This entry records a search among 10 crystals that contain selenium for one with a band gap of 1.73 eV, within 0.08 eV. Candidates are calculated one after another with B3LYP, using VASP. The geometries come from an earlier relaxation with PBE. For each candidate, the mean atomic mass is known in advance:

| candidate | structure | mean atomic mass (u) |
|---|---|---|
| Cd2TeSe | R3m | 108 |
| ZrTiSe4 | P2_1/m | 76 |
| Hg4SeS3 | P3m1 | 122 |
| GaCuSeS | Cc | 61 |
| GaCuSe2 | I-42d | 73 |
| ZnCdTeSe | Pmm2 | 96 |
| HfTiPb2Se6 | Pmm2 | 111 |
| KNaSe | half-Heusler | 47 |
| K3NaSe2 | P-4m2 | 50 |
| ZnCdTeSe | I-4m2 | 96 |

For crystals that contain selenium, previous results suggest that the band gap is mostly smaller when the mean atomic mass is higher, and the candidates are chosen with this in mind. The first candidate is ZnCdTeSe (I-4m2), with a band gap of 1.42 eV. The result falls short of the target, so a crystal with a lower mean atomic mass is needed. ZrTiSe4, with 76 u, gives 1.56 eV. A straight line through the last two results puts the target at a mean atomic mass of about 52 u. Of the candidates left, K3NaSe2 comes nearest (50 u), and it gives 3.26 eV. On a linear estimate, the target corresponds to a mean atomic mass near 73 u. Among the remaining crystals GaCuSe2 is closest, at 73 u, and its result is 1.42 eV. Drawing a straight line through the two latest results gives a mean atomic mass of about 69 u. GaCuSeS, with 61 u, is the nearest of those remaining and gives 1.76 eV. That matches the target of 1.73 eV, and the search stops after five runs.